Here I determine, with PBE+D3 calculations in VASP 6.6.1, the biaxial strain in the (001) plane at which GaAlN2 (P-4m2) has a band gap of 2.73 eV within 0.01 eV. I could only run the calculations at -1, -0.5, 0, +0.5 and +1 %.

At 0 %, the first result is 2.77 eV. The result lies above the target, but the direction is not yet clear from one run, so I try −0.5 %. That gives 2.79 eV. From a straight line through the last two points, the target should lie at about +1.00 %. The closest setting I can use is +1 %, and it gives 2.73 eV. The run at +1 % gives 2.73 eV and meets the target of 2.73 eV, after three runs in all.

For reference, here are all of these runs in the order in which I carried them out.

| strain (%) | band gap (eV) |
|---|---|
| 0 | 2.77 |
| −0.5 | 2.79 |
| 1 | 2.73 |